## Adjusting strain along [001] under uniaxial stress to reach a chosen transverse strain in ZnNiCu2 (P4/mmm)

The aim of this search is to find the strain along [001] under uniaxial stress at which the transverse strain of ZnNiCu2 (P4/mmm) reaches -0.6 %, within 0.1 %. Each setting is checked by a calculation with PBE in the unnamed code. The available settings are -3, -1.5, +1.5 and +3 %, and runs at any other setting are not possible.

Starting at -3 %, the workflow obtains 1.2 %. The value obtained so far is too high. Because a crystal that is stretched in one direction usually shrinks across it, the search moves to -1.5 %, which gives 0.6 %.

A straight line through the last two runs reaches the target at about +1.5 %. The nearest available setting is +1.5 %, which gives -0.5 %. Since the result falls inside the tolerance, the search is complete after three runs.